### Determination of the biaxial strain in the (001) plane at which Si2N2O (Cmc2_1) attains a specified volume per atom

At what biaxial strain in the (001) plane does the volume per atom of Si2N2O (Cmc2_1) reach 11.13 Å³, within 0.03 Å³? Calculations with LDA in Quantum ESPRESSO are used to answer this. The available runs are limited to the settings -3, -2, -1 and 0 %.

The first calculation, at 0 %, yields 11.75 Å³. The last value was too high, and stretching a crystal usually gives it more volume. Accordingly, −2 % is tried next and yields 11.33 Å³.

Drawing a straight line through the two latest results gives roughly −3.0 %. The run is made at −3 %, the nearest available, and returns 11.11 Å³. This falls within the tolerance of the target, so the search ends.